Target: a volume per atom of 16.00 Å³ for Sr2ZrO4 (I4/mmm), within 0.03 Å³, set by biaxial strain in the (001) plane. Runs use PET-MAD-S 1.6 in UPET 0.3.1. Runs can be performed at 0, +0.8, +1.6 and +2.4 % and at no other setting.

Starting at 0 % gives 15.47 Å³. The value so far is too low. Since stretching a crystal usually gives it more volume, the next setting is +0.8 %, which gives 15.64 Å³. The last two runs, joined by a straight line, reach the target at about +2.49 %. The run at +2.4 %, the nearest setting, yields 15.98 Å³. The result is within the tolerance, so the search stops here, after three runs.